## Effect of biaxial strain in the (11-20) plane on the mean nearest-neighbour distance of Zr2HfCN2 (P3m1)

Calculations with PBE in Quantum ESPRESSO were run to find the biaxial strain in the (11-20) plane that brings the mean nearest-neighbour distance of Zr2HfCN2 (P3m1) to 2.271 Å, within 0.003 Å. For this search, the permitted settings are -3, -2, -1 and 0 % and no others.

Starting at 0 %, the calculation yields 2.292 Å.

So far the value is too high. Since stretching a crystal usually moves its atoms apart, the next setting lies on the side that corrects this, and −2 % gives 2.251 Å.

A straight line through the last two runs reaches the target at about −1.0 %. The nearest available setting is −1 %, which gives 2.272 Å.

That is close enough to 2.271 Å, so the search stops after three runs.